**Finding a target net spin moment per atom among crystals of space group Im-3m**

We look for a crystal with a net spin moment per atom of 0.468 μB, allowing 0.040 μB, among 9 crystals of space group Im-3m. One candidate at a time is calculated with PBE in Quantum ESPRESSO. Earlier calculations give the volume per atom for every candidate, as listed below.

| candidate | volume per atom (Å³) |
|---|---|
| MnAl4 | 17.77 |
| Au7Mo | 18.07 |
| Fe5Mo3 | 13.08 |
| MnGa4 | 17.58 |
| MnAl3Ni4 | 12.14 |
| Mn3Zn4Cu | 13.56 |
| Fe5W3 | 13.13 |
| FeAu7 | 17.44 |
| MnIn4 | 24.17 |

Within crystals of space group Im-3m, the net spin moment per atom has mostly been smaller where the volume per atom is larger, according to earlier results. This rule, limited to crystals of space group Im-3m, steers the choice of candidates. The first calculation, for Fe5Mo3, gives a net spin moment per atom of 1.192 μB. Since the result lies above the target, we turn to a crystal with a larger volume per atom. This is Au7Mo, at 18.07 Å³, and it gives 0.470 μB. That is within the tolerance of the target, and this crystal is the one we wanted.